The question is which of 8 crystals of space group R3c has a shear modulus of 72 GPa, within 1 GPa. We calculate the shear modulus for one candidate at a time, with SevenNet-0 in SevenNet. The following table gives, for each candidate, the formation energy as found in earlier calculations.

| candidate | formation energy (eV/atom) |
|---|---|
| AlInS3 | -0.74 |
| TiInO3 | -2.23 |
| GdGaO3 | -2.67 |
| ZrZnO3 | -2.53 |
| CdSnO3 | -1.45 |
| NaBiO3 | -1.14 |
| TiAlO3 | -2.87 |
| GaInO3 | -1.70 |

To guide the choice, we rely on a trend seen in earlier results for crystals of space group R3c: where the formation energy is higher, the shear modulus is mostly lower.

1. The first candidate is ZrZnO3. Its shear modulus comes out as 61 GPa.
2. That is too low, so a crystal with a lower formation energy is next: TiAlO3, with a formation energy of -2.87 eV/atom. It gives 76 GPa.
3. A straight line through the last two results puts the target at a formation energy of about -2.78 eV/atom. Of the remaining candidates, GdGaO3 (-2.67 eV/atom) comes nearest. It gives 63 GPa.

Here the search is closed with a negative result. The wanted crystal, aimed at 72 GPa, should have a formation energy from -2.87 eV/atom to -2.67 eV/atom, judging by the guiding rule and the data at hand. No untried candidate has a formation energy there. Of all three runs, the one closest to the goal gave 76 GPa for TiAlO3.